**Finding the pressure that gives ZrZn2 (cubic Laves) a wanted density**

Using optB88-vdW in SIESTA 5.4.2, we calculate the density of ZrZn2 (cubic Laves) at several values of the pressure until it reaches 7.797 g/cm³, within 0.020 g/cm³. Here the available settings are 0, 2.5, 5 and 7.5 GPa, and results exist for no others.

We begin at 0 GPa and obtain 7.497 g/cm³. The result up to now is too low. It is known that pressure raises the density, so the setting should be changed in that sense, and we therefore try 2.5 GPa, obtaining 7.637 g/cm³. A straight line through the last two runs reaches the target at about 5.4 GPa. The nearest available setting is 5 GPa, which gives 7.789 g/cm³. Since this lies within the tolerance of the target value, we stop here, having made three runs in total.